The question is at which biaxial strain in the (001) plane the density of Ag3Ir3W4Mo2 (Pm) equals 16.83 g/cm³, to within 0.02 g/cm³. It is answered by r2SCAN calculations carried out in VASP. Runs are available only at the following settings: -3, -2, -1 and 0 %.

Starting at -2 %, the result is 16.72 g/cm³.

As stretching a crystal usually lowers its density, a value that is too low indicates on which side to continue. The next run uses -3 % and yields 16.84 g/cm³.

The tolerance is met. No further runs are made.